Screening the maximum zone-centre phonon frequency without LO shift of crystals that contain gallium

The search covers 12 crystals that contain gallium, looking for a maximum zone-centre phonon frequency without LO shift of 333.8 cm⁻¹ with a tolerance of 20.0 cm⁻¹. Each candidate is calculated separately with PBEsol in VASP. The following table collects the bulk modulus of each candidate from earlier calculations.

```
candidate                  bulk modulus (GPa)
Ga4SbAs3 (Pmm2)                         62.69
AlGaAg2S4 (I-42m)                       73.77
AlGa3Sb4 (P-4m2)                        52.70
AlGa2AsP2 (Imm2)                        80.31
Al2GaIn2As5 (R3m)                       63.94
YGaRh3 (cubic perovskite)              140.31
GaIn3Sb4 (P-43m)                        44.87
ScGaO3 (R3c)                           187.06
AlGa3Bi4 (P-43m)                        42.26
ScGaBi2O6 (R-3)                        114.88
Al2Ga2InP5 (R3m)                        81.13
LuGa2InO6 (P-3m1)                      186.57
```

Within crystals that contain gallium, those with a higher bulk modulus have mostly shown a higher maximum zone-centre phonon frequency without LO shift in earlier results, and the selection follows this rule.

Calculation starts with ScGaBi2O6, whose maximum zone-centre phonon frequency without LO shift comes out at 666.3 cm⁻¹. Since the result exceeds the target, the next choice is AlGa3Bi4, whose bulk modulus of 42.26 GPa is lower. It yields 275.1 cm⁻¹. From a linear estimate, the target should correspond to a bulk modulus of about 53.16 GPa. Next is AlGa3Sb4, whose bulk modulus of 52.70 GPa is nearest to that, giving 329.2 cm⁻¹. With this result the crystal sought is found, and no further candidates are examined.